### Searching films that contain gallium for a target electron affinity

Which of 11 films that contain gallium had an electron affinity of 3.453 eV, within 0.040 eV? To find out, we calculated the electron affinity of one candidate at a time, using PBE in GPAW with local orbitals.

Earlier calculations had given us the band gap for each candidate. The table below lists them.

```
candidate	crystal structure	film	band gap (eV)
Ga4Se5S(010)	–	12 Å, S at the surface	1.3
GaAuTeS(11-20)	R3m	4.3 Å	1.8
LiGaS2(11-20)	R3m	7.2 Å	3.1
AlGaIn2As4(010)	Cm	4.2 Å	1.7
Ga4TeSe5(010)	–	12 Å, Te at the surface	1.1
Al10Ga5Sb6As9(100)	–	10 Å, Sb at the surface	0.4
GaCuSeS(11-20)	P3m1	7.9 Å	0.4
Al2GaAs3(100)	–	10 Å, As at the surface	0.9
Al10Ga5As9P6(100)	–	10 Å, P at the surface	0.9
GaAs(11-20)	wurtzite	6.1 Å	0.9
Ga2In3As5(010)	Cm	4.2 Å	1.6
```

We used a trend seen in earlier results for films that contain gallium: those with a larger band gap mostly had a smaller electron affinity. This guided which candidate we picked.

We began with GaCuSeS(11-20) and obtained an electron affinity of 4.326 eV. We were above the target. Following the rule of thumb, we tried GaAuTeS(11-20), whose band gap of 1.8 eV is larger. The result was 3.473 eV. Since this matched the target of 3.453 eV closely enough, we had found the crystal we wanted.